## Finding the strain along [010] under uniaxial stress that gives FeMo3N4 (P2/m) a chosen density

The question is which strain along [010] under uniaxial stress brings the density of FeMo3N4 (P2/m) to 8.334 g/cm³, within 0.010 g/cm³. Calculations with PBE in VASP 6.6.1 answer it. The available settings are -3, -1.5, 0, +1.5 and +3 %. No others can be run.

Run one is at +1.5 %. It gives 8.390 g/cm³. The value so far is too high. It is known that stretching a crystal usually lowers its density. This points to +3 %. The run there gave 8.333 g/cm³. The value falls inside the tolerance. The search took two runs in all.